Which of 10 crystals of four elements has a density of 5.94 g/cm³, within 0.20 g/cm³? We calculate density for one candidate at a time, at the SevenNet-0 level with SevenNet.

For every candidate, mean atomic mass is known in advance:

```
candidate,mean atomic mass (u)
NaLiGe4O6 (P-3m1),35
Zr2TiGeO8 (Cm),36
Ti5Nb2C3N4 (R3m),37
Sr4SnPbO8 (C2/m),57
Mg8As4Br3Cl (R-3m),48
ZnCdHg2Te4 (Pmm2),136
TiCo3Rh3W (P-4m2),90
Ni7PtSiGe7 (Cm),71
In6IrGe2O8 (Fm-3m),68
NaSn2HO5 (Cm),38
```

Within crystals of four elements, previous results link a higher mean atomic mass mostly to a higher density. The next candidate is chosen with this in mind.

For NaLiGe4O6, the first candidate, the calculated density is 4.45 g/cm³.

Next is Sr4SnPbO8, whose mean atomic mass of 57 u is higher. Its result is 5.94 g/cm³.

Matching the target of 5.94 g/cm³, this crystal is the one sought, found after two runs.